## Search among crystals of space group I-4m2 for a specified band gap

To find which of 11 crystals of space group I-4m2 reaches a band gap of 1.50 eV (within 0.10 eV), candidates were run one by one with PBE in Quantum ESPRESSO 7.5. Earlier calculations give the mean nearest-neighbour distance for every candidate, as listed below.

```
candidate	mean nearest-neighbour distance (Å)
Zn2CdS3	2.398
GaIn2Sb2P	2.660
TiSi	2.515
ZrHfTi2O8	1.862
ZrNiMoSi2	2.486
LaScAs2O8	1.837
NbAlSi2O8	1.692
In5As4P	2.654
RbFeNiAs2	2.574
ZrGeO4	1.952
GaIn2P3	2.491
```

Within crystals of space group I-4m2, the mean nearest-neighbour distance and the band gap have tended to move in opposite directions: those with a larger mean nearest-neighbour distance mostly have a smaller band gap. This informs the choice. The first candidate is ZrNiMoSi2, and its band gap comes out as 0.00 eV. That is too low, so a crystal with a smaller mean nearest-neighbour distance is next: ZrGeO4, with a mean nearest-neighbour distance of 1.952 Å. It gives 2.84 eV. That is too high, so a crystal with a larger mean nearest-neighbour distance is next: Zn2CdS3, with a mean nearest-neighbour distance of 2.398 Å. It gives 1.53 eV. This is the crystal the search was looking for, so it ends here.